This search aimed to find the share of P replaced by Sb that brings the lattice parameter c of In3AsP2 (P3m1) to 10.656 Å, within 0.040 Å. All runs used PBE in VASP. The possible settings were 0, 25, 50, 75 and 100 %, and runs were restricted to these.

Starting at 50 %, we obtained 10.877 Å.

Because the value was too high and one run gave no direction, we made a second run at 75 %. It came out at 11.059 Å.

Drawing a straight line through the last two results put the target near 20 %. The closest setting we could use was 25 %. It gave 10.679 Å.

This was within the tolerance, so the search ended after three runs.